Suppose we need the work function of CoTe2 (single layer) to be 4.87 eV, within 0.01 eV. We find the biaxial strain in its plane that achieves this by calculating with PBE in VASP at one setting after another. Only a fixed set of settings is available for the runs, namely -1, 0, +1 and +2 %.

A first run at 0 % returns 4.91 eV. The value is above the target. With only one point we cannot yet say in which direction to move, so we try +2 % next and get 4.96 eV. A linear estimate from the last two runs puts the target at roughly -1.6 %. The nearest setting available is -1 %, and the run there yields 4.87 eV. The value is within the tolerance, which completes the search after three runs.